Target: a c-axis product of resistivity and mean free path of 6.90 ×10⁻¹⁶ Ω m² for Cu (fcc), within 0.01 ×10⁻¹⁶ Ω m². Variable: biaxial strain in the (001) plane. Method: PBE in VASP 6.6.1. The set of possible settings is fixed. It consists of -1.6, -0.8, +0.8 and +1.6 %.

First run: +0.8 %, giving 6.82 ×10⁻¹⁶ Ω m². This is too low. One run does not show the direction. A second run at +1.6 % gives 6.90 ×10⁻¹⁶ Ω m². The target was 6.90 ×10⁻¹⁶ Ω m². This result is within the tolerance, so the search ends.